# Volume per atom of Sr2HfSnO6 (P4/m) as a function of strain along [100] under uniaxial stress

Calculations with PBE in GPAW are used to find a suitable strain along [100] under uniaxial stress for Sr2HfSnO6 (P4/m). The target is a volume per atom of 13.882 Å³. The tolerance is 0.008 Å³. Only the settings -0.8, 0, +0.8 and +1.6 % are available for runs.

At -0.8 %, the first run gives 13.827 Å³. The current value is too low. It is known that stretching a crystal usually gives it more volume. The search therefore moves to +0.8 %, which gives 13.939 Å³.

Fitting a straight line to the last two runs gives an estimate of -0.01 %. The run is made at 0 %, the nearest available setting. The result is 13.882 Å³. This meets the tolerance. The workflow ends the search.